The target is a mean nearest-neighbour distance of 1.9230 Å for WO3 (ReO3 type), within 0.0010 Å, and the setting to find is the biaxial strain in the (001) plane. The runs used r2SCAN in VASP 6.6.1. The setup allows runs at 0, +0.8, +1.6 and +2.4 % and at no other settings.

I started at 0 %, which gives 1.9039 Å. The value so far is too low. Since stretching a crystal usually moves its atoms apart, the next run was +0.8 %, which gave 1.9103 Å. A linear estimate through the last two runs gives about +2.39 %. +2.4 % is the nearest setting there, with 1.9233 Å. +2.4 % gives 1.9233 Å, which meets the target. The search took three runs.